This search identifies, among 10 cadmium vacancies, a crystal whose defect formation energy equals 3.7 eV within 0.1 eV, calculating one candidate at a time (PBEsol, the unnamed code).

Each candidate's outward shift of the neighbours, taken from earlier calculations, is listed in the table.

```
candidate   crystal structure                                                                 defect  mean outward shift of neighbours (Å)
Cd5TeSe2S2              I-4m2                             Cd vacancy (next to 4 S), cell of 29 atoms                                -0.032
Cd3SeS2                    Cm                             Cd vacancy (site 5 of 6), cell of 35 atoms                                -0.143
CdGeAs2                 I-42d                                           Cd vacancy, cell of 31 atoms                                -0.354
CdPbAs2                 I-42d                                           Cd vacancy, cell of 31 atoms                                -0.480
MgCd3Se4                 R-3m                             Cd vacancy (site 1 of 2), cell of 31 atoms                                 0.036
Al2Cd3SnO8                 Cm                             Cd vacancy (site 2 of 3), cell of 27 atoms                                 0.076
Cd2AsP3                    C2                                           Cd vacancy, cell of 23 atoms                                -0.010
CdPtF6                    R-3                                           Cd vacancy, cell of 31 atoms                                 0.074
Cd2TeSe                  C222  Cd vacancy, −3.6% biaxial strain in the (110) plane, cell of 31 atoms                                -0.315
Cd2Sn2Sb3P                 C2                                           Cd vacancy, cell of 31 atoms                                -0.407
```

For cadmium vacancies, earlier results link a larger outward shift of the neighbours mostly to a higher defect formation energy. This guides the selection.

We start with the Cd vacancy in Cd2TeSe, whose defect formation energy comes out as 2.4 eV. This is too low, so a crystal with a larger outward shift of the neighbours follows: the Cd vacancy in Cd3SeS2 (-0.143 Å), giving 3.8 eV. This crystal fulfils the requirement, and the search is complete after two runs.